Which biaxial strain in the (0001) plane gives ZnSiN2 (P3m1) the wanted mean nearest-neighbour distance?

The question here is at which biaxial strain in the (0001) plane the mean nearest-neighbour distance of ZnSiN2 (P3m1) reaches 1.7871 Å, within 0.0020 Å. Calculations with PBE in VASP 6.6.1 answer it. One thing to be aware of is that the setting cannot be varied freely. Runs are possible at -1.2, 0, +1.2 and +2.4 % and at no other values.

The first run, at 0 %, gives 1.7918 Å.
The current result is too high, and stretching a crystal usually moves its atoms apart. Putting those two together, the next setting to try was -1.2 %. It gave 1.7837 Å.
Neither -1.2 % nor 0 % gives a value within the tolerance, although the target of 1.7871 Å lies between their results and they are adjacent settings. The closest is -1.2 %, with 1.7837 Å. A linear estimate places the target at about -0.7 %.